Target: a mean nearest-neighbour distance of 2.4100 Å for V3Ge (Pm-3n), within 0.0050 Å. The setting varied is biaxial strain in the (001) plane, and each run is carried out with PET-OMat-S in UPET. The permitted settings are fixed at -4.5, -3, -1.5 and 0 %, and no other values can be requested.

We start at 0 %, which gives 2.4520 Å.

Because stretching a crystal usually moves its atoms apart and the current value is too high, the workflow selects −3 % as the next setting. It returns 2.3773 Å.

Drawing a straight line through the two most recent points suggests about −1.7 %. The closest setting that can be used is −1.5 %, yielding 2.4091 Å.

This meets the target of 2.4100 Å within the tolerance, which concludes the search.